# Tuning the lattice parameter a of AlB2N3 (Cm) by changing the pressure

Here we want to know what pressure brings the lattice parameter a of AlB2N3 (Cm) to 4.630 Å, within a tolerance of 0.002 Å. Each step is a calculation with rev-vdW-DF2 using VASP. You cannot pick any value you like here. Runs are possible at 0, 3, 6 and 12 GPa, and at no other settings.

To begin, a run at 12 GPa yields 4.607 Å. So far the value is too low. Since pressure usually shortens the lattice parameters, the next setting should lie on the side this points to, so we try 3 GPa. It gives 4.630 Å. This result is close enough to the target of 4.630 Å, and the search stops here after two runs.